For PdH (rock salt), the biaxial strain in the (001) plane is varied until the calculated density equals 10.68 g/cm³ within 0.01 g/cm³. All runs use PBEsol in SIESTA. Calculations are available only at the settings -0.8, 0, +0.8 and +1.6 %.

A first calculation at +1.6 % gives a value of 10.54 g/cm³.

At this stage the value was too low. It is known that stretching a crystal usually lowers its density. The search therefore turned to 0 %, and the result was 10.63 g/cm³.

A linear estimate from the last two results places the target near −0.89 %. The closest setting that can be used is −0.8 %, and it yields 10.68 g/cm³.

Since this value is within the tolerance of the target value, no further runs are needed.